## Biaxial strain in the (001) plane as a control of the minimum direct gap in BPO4 (I-4)

The aim is the biaxial strain in the (001) plane that brings the minimum direct gap of BPO4 (I-4) to 7.61 eV within 0.01 eV. The calculations use PBE in ABINIT 10.8.3. Calculations are available only at -3, -2, -1 and 0 %.

At 0 %, the first calculation yields 7.45 eV. Because the first run, at the end of the range, produced a value below the target, the search continued on the only side left. The run at -2 % gave 7.61 eV. The target of 7.61 eV is thus met within the tolerance, and the search stops here.